**Screening crystals that contain phosphorus for a target estimated Vickers hardness**

Which of 10 crystals that contain phosphorus has an estimated Vickers hardness of 6.38 GPa, within 0.10 GPa? We calculate the estimated Vickers hardness one candidate at a time with PET-OMat-S+D3(BJ) in UPET 0.3.1.

Previously calculated mean nearest-neighbour distances of the candidates are given below.

```
candidate          mean nearest-neighbour distance (Å)
BP (R-3m)                                       1.8520
GaP (R-3m)                                      2.2872
Al3Ga3As5P (P3m1)                               2.4315
AlGa2In3P6 (P3m1)                               2.4183
AlGaIn4As3P3 (Cm)                               2.4752
InP (R-3m)                                      2.3858
Ga2AsP (P-4m2)                                  2.3934
Al5As4P (Cm)                                    2.4178
AlP (R-3m)                                      2.2937
Ga2AsP (Cm)                                     2.3830
```

Earlier results show that crystals that contain phosphorus with a larger mean nearest-neighbour distance mostly have a lower estimated Vickers hardness. The selection follows this trend. We start with InP, whose estimated Vickers hardness comes out as 4.46 GPa. Too low. A smaller mean nearest-neighbour distance is needed, so AlP (mean nearest-neighbour distance 2.2937 Å) is calculated, giving 6.36 GPa. This is the crystal sought, found after two runs.